# Protocol: the biaxial strain in the (110) plane needed for a target density of MnFe2Ni5Pd4 (P4mm)

I want to find the biaxial strain in the (110) plane at which MnFe2Ni5Pd4 (P4mm) has a density of 9.996 g/cm³, within 0.020 g/cm³. For this, I run PBEsol calculations in VASP 6.6.1. My calculations are restricted to the settings -3.6, -2.4, -1.2 and 0 %, so I cannot evaluate any value in between.

At -2.4 %, the first calculation yields 10.259 g/cm³. So far the value is too high. It is known that stretching a crystal usually lowers its density. I therefore choose -1.2 % as the next setting and obtain 10.133 g/cm³. The linear estimate from the last two runs is about +0.1 %. The closest setting is 0 %. It gives 9.992 g/cm³. That meets the target of 9.996 g/cm³ within the tolerance, and the search ends after three runs.